## Search among crystals that contain lithium for a target formation energy

Sought: a crystal among 14 crystals that contain lithium whose formation energy is −0.3578 eV/atom, within 0.0800 eV/atom. The formation energy is obtained with PBE in VASP, for one candidate at a time. The mean nearest-neighbour distance of each candidate, known from earlier calculations, is listed in the following table.

| candidate | structure | mean nearest-neighbour distance (Å) |
|---|---|---|
| LiMnPO4 | R-3 | 1.668 |
| Cs2LiSbIBr5 | Cm | 2.890 |
| Li8RhO6 | P6_3cm | 1.935 |
| NaLiSO4 | P6_3 | 1.685 |
| Li5Sn2 | R-3m | 2.785 |
| NaLi2Si | I4/mmm | 2.823 |
| Li2AgP | P6_3/mmc | 2.522 |
| LiFePO4 | Fdd2 | 1.702 |
| Li2Pb | cubic Laves | 2.986 |
| Li2LaCd | Heusler | 3.121 |
| Li4H3IO3 | P2_1/m | 1.495 |
| NaLiNbO2 | P3m1 | 2.121 |
| Li2CrO3 | C2/c | 1.851 |
| KLiBr2 | P4/mmm | 3.272 |

A trend known from earlier results for crystals that contain lithium was used: a larger mean nearest-neighbour distance mostly goes with a higher formation energy.

The search begins with NaLiNbO2, which gives −1.6901 eV/atom. Since the value is too low, a candidate with a larger mean nearest-neighbour distance is chosen. Li2LaCd (3.121 Å) gives −0.1022 eV/atom. A straight line through the last two results puts the target at a mean nearest-neighbour distance of about 2.960 Å. Of the remaining candidates, Li2Pb comes closest (2.986 Å), and it gives −0.1534 eV/atom. A straight line through the last two results puts the target at a mean nearest-neighbour distance of about 2.447 Å. Of the remaining candidates, Li2AgP comes closest with 2.522 Å, and it gives −0.5088 eV/atom. The straight line through the two latest results indicates a mean nearest-neighbour distance of about 2.719 Å. Among those left, Li5Sn2, at 2.785 Å, is nearest. It yields −0.4083 eV/atom. The target of −0.3578 eV/atom is matched within the tolerance by this crystal, and the search was closed after five runs.